To find which of 16 crystals that contain magnesium reaches a minimum direct gap of 2.40 eV, to within 0.10 eV, the candidates go through PBE+D3 calculations in SIESTA 5.4.2 one at a time. These calculations start from structures that had already been relaxed with PBEsol.

The mean atomic mass of every candidate is already known and listed below.

<table>
<tr><th>candidate</th><th>structure</th><th>mean atomic mass (u)</th></tr>
<tr><td>MgGeN2</td><td>Pna2_1</td><td>31</td></tr>
<tr><td>MgZn5O6</td><td>P3m1</td><td>37</td></tr>
<tr><td>MgHg2PbS4</td><td>P3m1</td><td>95</td></tr>
<tr><td>MgCdTeS</td><td>P3m1</td><td>74</td></tr>
<tr><td>MgO</td><td>rock salt</td><td>20</td></tr>
<tr><td>Lu2MgS4</td><td>I-42d</td><td>72</td></tr>
<tr><td>MgZn2CdO4</td><td>P3m1</td><td>41</td></tr>
<tr><td>Lu2MgS4</td><td>spinel</td><td>72</td></tr>
<tr><td>Mg2ZnCdO4</td><td>P-4m2</td><td>36</td></tr>
<tr><td>MgSnO3</td><td>R32</td><td>38</td></tr>
<tr><td>MgHg4S5</td><td>I-4m2</td><td>99</td></tr>
<tr><td>MgZn3HgS5</td><td>R3m</td><td>58</td></tr>
<tr><td>MgZn3SeS3</td><td>Cm</td><td>49</td></tr>
<tr><td>Mg5ZnO6</td><td>C2/m</td><td>24</td></tr>
<tr><td>MgZn4S5</td><td>R3m</td><td>45</td></tr>
<tr><td>Mg5Zn3O8</td><td>R3m</td><td>28</td></tr>
</table>

Within crystals that contain magnesium, earlier results link a higher mean atomic mass to a smaller minimum direct gap in most cases. That link steers the choice. First up is Lu2MgS4 (spinel), which gives 1.68 eV. That is too low, so the next candidate should have a lower mean atomic mass: MgZn3HgS5, at 58 u. It gives 1.21 eV. Contrary to the rule of thumb, MgZn3HgS5 lands further from the target, a sign that mean atomic mass alone does not decide the outcome. We go on. Since the result is too low, the search turns to MgGeN2, whose mean atomic mass is lower at 31 u. Its result is 2.82 eV. A straight-line estimate from the last two runs calls for a mean atomic mass of around 38 u. Next comes MgSnO3, the nearest remaining candidate at 38 u, which gives 2.36 eV. This crystal meets the target, and the search stops here.